Finding the biaxial strain in the (001) plane at which CaH2CClO3 (C2/m) reaches a set mean nearest-neighbour distance

Which biaxial strain in the (001) plane brings the mean nearest-neighbour distance of CaH2CClO3 (C2/m) to 1.408 Å, within 0.001 Å? Calculations with PET-OMat-S+D3(BJ), done in UPET 0.3.1, settle this. The choice of setting is limited to -1.5, -1, -0.5 and 0 %.

Start at 0 %. The run gives 1.417 Å. The value is too high. We know that stretching a crystal usually moves its atoms apart. So we move to -0.5 %. The result is 1.414 Å. A straight line through the last two runs reaches the target at about -1.50 %. The nearest available setting is -1.5 %. It gives 1.408 Å. The target 1.408 Å is met within the tolerance. The search ends here.